The aim is to find the biaxial strain in the (0001) plane that brings the mean nearest-neighbour distance of MgGeN2 (P3m1) to 1.902 Å, to within 0.001 Å. Each run is a calculation with PBE in GPAW. Calculations are available only at -0.5, 0, +0.5 and +1 %.

At 0 %, the first calculation gives 1.898 Å.

The value found up to this point is too low. Stretching a crystal usually moves its atoms apart, so the search moves to +1 %, where the result is 1.906 Å.

Drawing a straight line through the last two results puts the target near +0.50 %. The run is made at +0.5 %, the nearest available setting, and gives 1.902 Å.

The target is reached within the tolerance, and the search finishes here.